Which of 10 crystals of space group Cmmm has a Young's modulus of 179.18 GPa, within 5.00 GPa? To answer this, candidates are calculated one after another with SevenNet-0 in SevenNet. The formation energy of each candidate is known from earlier calculations and is listed in the table below.

```
candidate  formation energy (eV/atom)
TiSiO4                        −2.8146
TaRuO4                        −1.9683
IrRuO4                        −0.9180
V5Ir                          −0.2766
Zr3HfN4                       −1.7323
Mg3ZnS2O2                     −1.4553
ZrGe2SnO8                     −2.0165
NbRuO4                        −1.8083
Fe2Ni9Pt                      −0.0230
ZrGeO4                        −2.4322
```

For crystals of space group Cmmm, earlier results show that a higher formation energy mostly goes with a lower Young's modulus, and the choice of candidates followed this trend.

We start with V5Ir, which gives a Young's modulus of 132.89 GPa. Too low, so a crystal with a lower formation energy is tried: Mg3ZnS2O2, at −1.4553 eV/atom, which gives 146.38 GPa. Because this is too low, we move to a lower formation energy and calculate NbRuO4, whose formation energy is −1.8083 eV/atom. This gives 163.52 GPa. From a straight line through the last two results, the target should lie at a formation energy of about −2.1308 eV/atom. ZrGe2SnO8, at −2.0165 eV/atom, is the nearest of those left and gives 254.12 GPa. The value lies above the target. The next candidate, TaRuO4, has a higher formation energy of −1.9683 eV/atom and gives 180.22 GPa. The result for TaRuO4, 180.22 GPa, is close enough to 179.18 GPa, and the search ends here.